# Matching a prescribed volume per atom within a set of crystals that contain selenium

To find which of 11 crystals that contain selenium reaches a volume per atom of 24.50 Å³ within 0.40 Å³, the candidates are calculated one by one with PBE in GPAW. Listed below is the mean atomic mass of each candidate, which is already known.

| candidate | mean atomic mass (u) |
|---|---|
| Zn6TeSe2S3 (P3m1) | 64.5 |
| LaCeTa2Se2 (P4mm) | 133.1 |
| HfSnSe4 (Cmmm) | 102.2 |
| Cd5Te2Se3 (Imm2) | 105.4 |
| Cd3HgSe2S2 (Pm) | 95.0 |
| Bi2Se (P-3m1) | 165.6 |
| ZnHgSe2 (R3m) | 106.0 |
| Mg2SeS (R-3m) | 39.9 |
| LiBiSe2 (R-3m) | 93.5 |
| Pb3Se2S (Immm) | 135.3 |
| Ba2SeI2 (Ibam) | 121.5 |

As earlier results for crystals that contain selenium show, those with a higher mean atomic mass tend to have a larger volume per atom, which serves as a guide in choosing candidates.

1. With Mg2SeS as the first candidate, the result is 19.31 Å³.
2. With the value too low, LiBiSe2 follows, having a higher mean atomic mass of 93.5 u. It gives 24.56 Å³.

This crystal is therefore the one that was sought.